Finding the strain along [010] under uniaxial stress that gives Ti2AlGa (Cmmm) a chosen maximum zone-centre phonon frequency without LO shift

Using PBE in GPAW, we search for the strain along [010] under uniaxial stress at which the maximum zone-centre phonon frequency without LO shift of Ti2AlGa (Cmmm) equals 327.2 cm⁻¹, give or take 0.5 cm⁻¹. Since calculations could be done at -0.75, 0, +0.75 and +1.5 % only, the question must be answered among these values.

We begin at 0 % and obtain 331.3 cm⁻¹. The value is above the target. With only one point we cannot tell the direction, so we try -0.75 % as well, which gives 334.6 cm⁻¹. A straight line through the last two runs reaches the target at about +0.93 %. The nearest available setting is +0.75 %, which gives 327.4 cm⁻¹. This is within the tolerance, so the search ends here.